This section looks for the biaxial strain in the (0001) plane at which the volume per atom of MgO (R-3m) comes to 9.53 Å³ (to within 0.01 Å³). The calculations use PET-MAD-S 1.6 in UPET. Calculations can be run only at the following settings: 0, +0.5, +1 and +1.5 %.

At 0 %, the starting point, the result is 9.36 Å³.

So far the result is too low. Given that stretching a crystal usually gives it more volume, the setting on the side indicated is +1 %, and it yields 9.53 Å³. This is within the tolerance of the target, and the search is complete.